# The volume per atom of Ca2P (R-3m) as a function of biaxial strain in the (0001) plane, with a search for a target value

For Ca2P (R-3m), I want the biaxial strain in the (0001) plane that puts the volume per atom at 34.08 Å³, within 0.05 Å³. The runs use r2SCAN+D3(BJ) in GPAW. Only the settings -1.5, -1, -0.5 and 0 % can be calculated here.

My first run is at -1.5 % and yields 33.43 Å³. Because stretching a crystal usually gives it more volume and the current value is too low, the next setting to try is -0.5 %. It gives 33.94 Å³.

The last two runs, joined by a straight line, point to about -0.23 %. I take 0 % as the nearest setting and obtain 34.19 Å³. Between -0.5 % and 0 % there is no further setting to try, and the target of 34.08 Å³ lies between their results. Neither result is within the tolerance, so I report the closer one, 0 %, with 34.19 Å³. Linear interpolation suggests the target would be reached at about -0.22 %.